**Choosing the biaxial strain in the (0001) plane for a set minimum direct gap in Al2SbAs (R3m)**

At which biaxial strain in the (0001) plane does the minimum direct gap of Al2SbAs (R3m) reach 0.33 eV, within 0.01 eV? Calculations with PBE in VASP answer this. Results can be obtained at -1.5, -0.75, 0, +0.75 and +1.5 % only.

The search starts at 0 %. The result is 0.36 eV. The result lies above the target. The direction is not yet known from a single run. A second run at -1.5 % gives 0.42 eV. By a straight line through the last two results, the target lies at about +0.75 %. The nearest setting available is +0.75 %. There the result is 0.33 eV. This meets the target of 0.33 eV. The search took three runs.